To find which of 13 crystals that contain tungsten reaches a formation energy of 0.446 eV/atom within 0.040 eV/atom, the candidates are calculated one after another with UPET 0.3.1 at the PET-OMAD-S level.

The table below gives the mean atomic mass of each candidate, which is known beforehand.

```
candidate	structure	mean atomic mass (u)
WMo	P3m1	140
Ti2W3	Fmmm	129
TiAl7Rh3W	P312	61
Nb3Al2W3	R32	111
WMoSi3Ge	P4mm	73
TiWN2	R-3m	65
W2Mo3	Fmmm	131
WMoGe2	P2_1	106
LiW6Se8	R-3	116
TiVW2N2	Imm2	82
SrHf2W2S6	P4/mmm	91
Ti3WSi4	Pm	55
ZrTi2WN2	Amm2	66
```

For crystals that contain tungsten, earlier results show that the mean atomic mass and the formation energy mostly rise together, with a higher mean atomic mass usually coinciding with a higher formation energy, and the search made use of this.

1. Beginning with LiW6Se8, one obtains a formation energy of -0.451 eV/atom.
2. Because the last value is too low, WMo is chosen next for its higher mean atomic mass of 140 u, yielding 0.427 eV/atom.

This crystal is therefore the one that was sought, and the search ended there.